### A search among crystals that contain lead for a given minimum direct gap: progress report

Which of the 9 crystals that contain lead reaches a minimum direct gap of 0.49 eV, within 0.08 eV? We answer this by calculating candidates one at a time with PBEsol in Elk 10.4.9. The crystal structures were relaxed beforehand with r2SCAN, a different method from the one used for these values.

Below is the mean atomic mass of each candidate, which is available before any of the new calculations.

```
candidate	mean atomic mass (u)
Pb2SeS (P-4m2)	131.4
Pb2TeSe (P4mm)	155.2
HfTiPb2O6 (Fm-3m)	73.7
LaAlPbO4 (I4mm)	62.4
PbTe (rock salt)	167.4
PbS (rock salt)	119.6
Cs2PbCl6 (Fm-3m)	76.2
PbTiO3 (cubic perovskite)	60.6
HfPbO3 (R3m)	86.7
```

Among crystals that contain lead, a higher mean atomic mass has mostly gone together with a smaller minimum direct gap in earlier results. That trend helps decide which candidate to try next. We started with LaAlPbO4, which gives 2.34 eV. The result is above the target, which points to a crystal with a higher mean atomic mass. Next is Pb2SeS (131.4 u), giving 0.88 eV. Drawing a straight line through the last two results, we expect the target at a mean atomic mass of roughly 149.8 u. Pb2TeSe, with 155.2 u, is the nearest remaining candidate and gives 0.48 eV. This crystal meets the target within the tolerance, so no further candidates were needed after three runs.